### Finding a specified volume per atom among crystals that contain barium

Which of 13 crystals that contain barium has a volume per atom of 26.66 Å³, within 1.00 Å³? We answer this by calculating one candidate at a time with r2SCAN in the unnamed plane-wave code. For every candidate, the mean atomic mass is known beforehand. It is given in the following table.

```
candidate,mean atomic mass (u)
BaTe (P6_3/mmc),132.47
BaTiO3 (P4mm),46.64
BaTiO3 (Cmmm),46.64
Ba3P2 (P-3m1),94.79
Ba2ScCuO4 (P4/mmm),55.89
BaS (WC type),84.70
BaZrO3 (cubic perovskite),55.31
BaMnGe (P4/nmm),88.30
BaOs3 (Cu3Au type),177.00
BaNb (Pmm2),115.12
BaS (zinc blende),84.70
BaAg2As2 (I4/mmm),100.58
Ba2SeO (R-3m),92.41
```

Previous results for crystals that contain barium suggest a rule we can use here: a higher mean atomic mass mostly comes with a larger volume per atom. We pick candidates accordingly. We begin with BaAg2As2. Result: 23.55 Å³. Too low. The next candidate should have a higher mean atomic mass, so we take BaNb, whose mean atomic mass is 115.12 u. Result: 27.29 Å³. Hence this crystal is the one we set out to find, and the search ends.